I want to find which of 12 crystals that contain aluminium has a formation energy of -1.44 eV/atom, within 0.09 eV/atom. I calculate the formation energy for one candidate at a time with PBEsol in Quantum ESPRESSO.

Candidates with their mean atomic mass, known in advance:

| candidate | structure | mean atomic mass (u) |
|---|---|---|
| ZnAl2O4 | I4/mmm | 26 |
| ScAl2GaSe6 | R3 | 64 |
| BaHfAl2O6 | Imm2 | 47 |
| Al5GaAs6 | P3m1 | 55 |
| AlN | wurtzite | 20 |
| LiAl2Ni | Heusler | 30 |
| Al4GaInP6 | C222 | 40 |
| VAlO3 | Pnma | 25 |
| YAl2CNO | R-3m | 31 |
| Al4SbAs3 | R3m | 57 |
| Al3As2P | P3m1 | 44 |
| Zr4AlPb | P-6m2 | 100 |

I go by a trend among crystals that contain aluminium: a higher mean atomic mass usually comes with a higher formation energy.

1. I started with Al4GaInP6 and got -0.48 eV/atom.
2. Too high. I moved to AlN, whose mean atomic mass is lower (20 u), and got -1.50 eV/atom.

This is within tolerance, so the search ends here after two runs.